Our aim is a transverse speed of sound of 3.757 km/s for Ge (diamond), within 0.100 km/s, by choosing the share of Ge replaced by Si. We find the right setting through PET-OMat-S calculations done with UPET. We are restricted here to a fixed set of settings, namely 0, 37.5, 50, 87.5 and 100 %.

We start with 100 % and obtain 5.118 km/s. Too high at the first, end-of-range setting. That leaves settings on one side only. The next, 50 %, gives 3.736 km/s. This is within the tolerance, so the search ends here. If we interpolate between the runs, the value 3.757 km/s itself lies at about 50.8 %.